**Crystals that contain germanium: screening by estimated Vickers hardness**

Which of 8 crystals that contain germanium has an estimated Vickers hardness of 7.2 GPa, within 0.2 GPa? The estimated Vickers hardness is calculated with PET-MAD-S 1.6 in UPET, one candidate at a time. The following values of volume per atom come from earlier calculations on the candidates.

```
candidate  structure  volume per atom (Å³)
Ge2Sn3C           Cm                  24.0
Si12Ge3Sn        R3m                  21.4
SiGeSn2          R3m                  28.2
Si4GeC5           Cm                  10.7
Ge9Sn            R3m                  24.2
Si5Ge6Sn        P3m1                  22.5
Si3Ge           P3m1                  20.8
Ge3Sn3N8          C2                  13.1
```

Earlier results for crystals that contain germanium show that those with a larger volume per atom mostly have a lower estimated Vickers hardness. This trend guides the choice of candidates, and it applies only to crystals that contain germanium. Starting with Si3Ge, the calculated estimated Vickers hardness is 8.1 GPa. Above target, so a larger volume per atom is needed. Si12Ge3Sn, at 21.4 Å³, gives 7.3 GPa. This crystal is the one that was looked for. No further candidates are checked.